# Finding the share of V replaced by W that gives V (bcc) the wanted lattice parameter a

The goal is a lattice parameter a of 3.1036 Å for V (bcc), within 0.0100 Å. We vary the share of V replaced by W and calculate each setting with PET-OMAD-S in UPET. We pick the answer from 0, 25, 50, 75 and 100 %, because those are the only settings we can run.

Starting at 0 %, we obtain 2.9581 Å. We begin at the edge of the range and get a value that is too low. This leaves one direction open, so we continue with 50 % and obtain 3.0519 Å.

A straight line through the last two points meets the target at roughly 78 %. At 75 %, the nearest setting, we get 3.1100 Å. This meets the target of 3.1036 Å within the tolerance, which ends the search after three runs.